CdPbS2 (P3m1): adjusting pressure to reach a set lattice parameter a

The lattice parameter a of CdPbS2 (P3m1) should come to 4.181 Å, within 0.008 Å. The pressure that achieves this is sought with PET-OMat-S in UPET. The available settings are 0, 1, 2, 3 and 4 GPa, and nothing in between can be run.

Starting at 4 GPa yields 4.104 Å.

So far the result is too low, and pressure usually shortens the lattice parameters. That points to 3 GPa, which gives 4.142 Å.

Drawing a straight line through the last two results puts the target at about 2.0 GPa. The run at 2 GPa, the nearest setting, gives 4.181 Å.

This lies within the tolerance. Done in three runs.